Search among 12 crystals of space group Imma that contain fluorine for a formation energy of −2.26 eV/atom (tolerance 0.04 eV/atom). Each candidate run separately, PBE+U in VASP. Mean atomic mass of each candidate, already known:

| candidate | mean atomic mass (u) |
|---|---|
| CsCo2F5 | 43.2 |
| CrFeAg2F7 | 41.5 |
| CsMnCuF5 | 43.3 |
| KFeAuF5 | 48.4 |
| Li2VMnF7 | 23.0 |
| CsZnFeF6 | 40.9 |
| Co2OF3 | 31.8 |
| K2Mn2F7 | 29.2 |
| K2AlCoF7 | 27.0 |
| K2CrCdF7 | 34.1 |
| GaCoAg2F7 | 43.4 |
| CsNiBF6 | 35.2 |

Guide for the search: in earlier results for crystals of space group Imma that contain fluorine, formation energy mostly rises with mean atomic mass, a higher mean atomic mass going with a higher formation energy.

1. Li2VMnF7 first. Result −3.06 eV/atom.
2. This is too low, so the next candidate has a higher mean atomic mass: CrFeAg2F7, with 41.5 u. It gives −2.27 eV/atom.

This is the crystal sought. Search closed.